**In-plane stress of HfNiGe (half-Heusler) as a function of biaxial strain in the (001) plane**

The aim was to find the biaxial strain in the (001) plane that brings the in-plane stress of HfNiGe (half-Heusler) to -5.61 GPa, within 0.50 GPa. I calculated it with MACE-MPA-0+D3(BJ) in MACE. The answer has to come from runs at -2, -1, +1 and +2 %, as I cannot run at any other setting.

I started at +1 %, which gives 2.57 GPa. So far the value is too high. Since more stretching needs more tensile stress, I moved to -1 %, which gives -2.75 GPa. A straight line through the two latest runs points to about -2.1 %. The nearest available setting is -2 %, where I obtained -5.70 GPa. This is within the tolerance, so I ended the search here.